The question was which of these 10 crystals that contain rhenium has a maximum zone-centre phonon frequency without LO shift of 379.35 cm⁻¹, give or take 1.00 cm⁻¹. I ran the candidates one by one with PBE+D3(BJ) in VASP.

Here is the bulk modulus of each candidate from earlier calculations.

| candidate | structure | bulk modulus (GPa) |
|---|---|---|
| ReTeS | P-6m2 | 49.00 |
| ReTeS | P6_3mc | 58.71 |
| TaReS4 | Pm | 62.19 |
| ReTeS | P-3m1 | 55.44 |
| ReTeS | R3m | 54.49 |
| Re2Se3S | P-3m1 | 43.65 |
| ReTeSe | P-3m1 | 43.36 |
| ReSeS | P6_3mc | 55.96 |
| Re2SeS3 | P3m1 | 49.94 |
| ReSnS4 | P-6m2 | 52.76 |

I chose by bulk modulus. In earlier results for crystals that contain rhenium, crystals with a higher bulk modulus mostly have a higher maximum zone-centre phonon frequency without LO shift.

The first run was for ReTeSe. It gave a maximum zone-centre phonon frequency without LO shift of 243.55 cm⁻¹.

The result was below the target. So I went to a higher bulk modulus and chose TaReS4 (62.19 GPa). That gave 420.03 cm⁻¹.

A straight line through the last two results puts the target at a bulk modulus of about 57.85 GPa. Of those left, ReTeS (P6_3mc) comes nearest, at 58.71 GPa. It gave 378.64 cm⁻¹.

That matches 379.35 cm⁻¹ within the tolerance. This is the one. It took three runs.